## Looking among crystals of space group P6_3/mcm for one with a given net spin moment per atom

To find a crystal among 12 crystals of space group P6_3/mcm with a net spin moment per atom of 1.8 μB (within 0.1 μB), I calculated candidates one at a time using PBE+U in VASP. Based on earlier calculations, the candidates have the following volume per atom:

| candidate | volume per atom (Å³) |
|---|---|
| Gd3TiSb5 | 26.0 |
| RbK3V2O6 | 14.6 |
| Eu5NiSn3 | 32.1 |
| Gd2Zr3Ir3 | 21.2 |
| Gd5Tl3Co | 27.8 |
| Eu2Lu3Si3 | 25.6 |
| Eu5MgSb3 | 32.6 |
| Gd3MnPb3Bi2 | 27.8 |
| Eu5NiPb3 | 33.4 |
| Eu5CuPb3 | 34.2 |
| Gd3Hf2AuBi3 | 26.0 |
| Gd5NiBi3 | 27.9 |

Among crystals of space group P6_3/mcm, a larger volume per atom mostly goes with a larger net spin moment per atom, at least in earlier results. That is a useful guide here.

I began with Eu5CuPb3 and got a net spin moment per atom of 4.0 μB. That is too high, so a crystal with a smaller volume per atom comes next: Eu2Lu3Si3, whose volume per atom is 25.6 Å³. It gives 1.8 μB. This crystal matches 1.8 μB within tolerance, which ends the search.